Target: a density of 13.804 g/cm³ ± 0.010 g/cm³ for Hf3CN2 (P-3m1), by adjusting the strain along [0001] under uniaxial stress. Calculations: LDA, VASP 6.6.1. Runs are only possible at the settings -2, -1, 0, +1 and +2 %.

A first run at -1 % yields 13.993 g/cm³. The current result is too high, and stretching a crystal usually lowers its density. The search therefore moves to +1 % and obtains 13.865 g/cm³. A straight line through the two latest runs hits the target near +2.0 %, so the next run is at +2 %. It gives 13.801 g/cm³. This matches the target of 13.804 g/cm³ within tolerance. The search stops after three runs.